The question is which of 12 crystals that contain germanium has a volume per atom of 16.98 Å³, within 0.30 Å³. The volume per atom is calculated for one candidate at a time with PBEsol in Quantum ESPRESSO.

The mean atomic mass is already known for each candidate and is listed in the following table.

| candidate | mean atomic mass (u) |
|---|---|
| Sc2HfGeO7 (Cm) | 41.18 |
| CoNi2PdGe4 (Pm) | 71.66 |
| MgGeN2 (Pna2_1) | 31.24 |
| HfTiGe2 (P-6m2) | 92.90 |
| Fe3Co6Si2Ge (P-3m1) | 54.16 |
| PtGe2 (fluorite) | 113.45 |
| Ni8Si3Ge (Pm) | 52.20 |
| LaGeNO2 (I2_12_12_1) | 51.51 |
| CoGe (CsCl type) | 65.78 |
| SnGeSiC (Pmn2_1) | 57.86 |
| TiGeO4 (P-4m2) | 30.75 |
| GeSiC2 (P-4m2) | 31.18 |

In earlier results for crystals that contain germanium, the volumes per atom and mean atomic masses mostly rise together: a higher mean atomic mass goes with a larger volume per atom. The search draws on this.

The first candidate is Fe3Co6Si2Ge, with a calculated volume per atom of 10.86 Å³.

Because the result lies below the target, the choice falls on a crystal with a higher mean atomic mass, namely PtGe2 (113.45 u). The calculated value is 17.92 Å³.

Because the result lies above the target, the choice falls on a crystal with a lower mean atomic mass, namely HfTiGe2 (92.90 u). The calculated value is 17.17 Å³.

The result matches the target of 16.98 Å³ within the tolerance, so this crystal is the one sought, found after three runs.